Calculations with r2SCAN in VASP are carried out on 9 crystals of space group Pm, one at a time, to find one with a density of 11.949 g/cm³, within 0.300 g/cm³.

The known values of mean atomic mass for the candidates are given below.

\begin{tabular}{lr}
\hline
candidate & mean atomic mass (u) \\
\hline
Cd4Te2SeS & 102.0 \\
Al7BSb4As4 & 61.7 \\
Ti2PdIrSi4 & 63.3 \\
Ta3Nb3CN5 & 75.3 \\
Si7Ge & 33.7 \\
Ni2Mo2SiGe3 & 69.4 \\
PdPt7Si7Ge & 108.8 \\
ZrTiPd2Si4 & 58.0 \\
Co3PdGe4 & 71.7 \\
\hline
\end{tabular}

Earlier results for crystals of space group Pm show that those with a higher mean atomic mass mostly have a higher density. This relation is used to guide the choice of candidates.

For ZrTiPd2Si4, the first crystal considered, the calculation gives 6.125 g/cm³. Being below the target, this result points to a crystal with a higher mean atomic mass. Cd4Te2SeS, whose mean atomic mass is 102.0 u, gives 5.452 g/cm³. The calculation for Cd4Te2SeS moves the result away from the target. Since this contradicts the rule of thumb, the mean atomic mass cannot be the only relevant factor. The search proceeds with the remaining candidates. As the result is too low, a candidate with a higher mean atomic mass is taken next. For PdPt7Si7Ge (108.8 u), the calculation gives 11.867 g/cm³. This crystal meets the criterion, and no further candidates need to be examined.